We are looking for a crystal among 9 films with (001) faces whose ionisation energy is 4.930 eV, give or take 0.080 eV. Each candidate is calculated separately with r2SCAN in VASP. All structures used here were first relaxed with PBEsol. From earlier calculations we already know the band gap of every candidate. The values are collected here:

\begin{tabular}{lrrr}
\hline
candidate & crystal structure & film & band gap (eV) \\
\hline
SrS(001) & rock salt & 12.0 Å & 2.9 \\
RuSe2(001) & Pa-3 & 11.9 Å & 0.6 \\
AgAsO2(001) & C2 & 18.9 Å & 2.6 \\
Na3Ag2Cl5(001) & – & 14 Å, Ag at the surface & 2.3 \\
SiO2(001) & P4\_12\_12 & 8.8 Å & 4.2 \\
Ca3Mo3S4O8(001) & – & 8 Å, S at the surface & 1.9 \\
Ti3O5(001) & Cmcm & 5.0 Å & 1.2 \\
Ti3Ta2O10(001) & – & 7 Å, Ta at the surface & 0.3 \\
PbTe(001) & rock salt & 12.9 Å & 1.3 \\
\hline
\end{tabular}

Among films with (001) faces, a larger band gap mostly goes with a higher ionisation energy, according to earlier results. That helps us decide which candidate to try.

First we calculate Ca3Mo3S4O8(001) and get 6.777 eV. Too high. We pick Ti3Ta2O10(001), whose band gap is smaller at 0.3 eV, and obtain 3.586 eV. A linear estimate from the last two results points to a band gap of roughly 1.0 eV. The closest candidate left is Ti3O5(001), at 1.2 eV, which gives 4.881 eV. This crystal meets the target of 4.930 eV within the tolerance, so we stop after three runs.